Target: a mean nearest-neighbour distance of 2.1208 Å for Sr2HfSnO6 (P4/m), within 0.0020 Å. The setting to vary is the pressure. All runs use PBEsol in Quantum ESPRESSO 7.5. Settings are fixed in advance. They are 0, 4, 8 and 12 GPa, and runs are possible at these only.

A first calculation at 0 GPa gives 2.1675 Å. The value so far is too high. It is known that pressure usually brings the atoms closer together. The next setting is therefore 4 GPa. It gives 2.1501 Å. A straight line through the last two runs reaches the target at about 10.7 GPa. The nearest available setting is 12 GPa. It gives 2.1202 Å. This is within the tolerance. The search ends.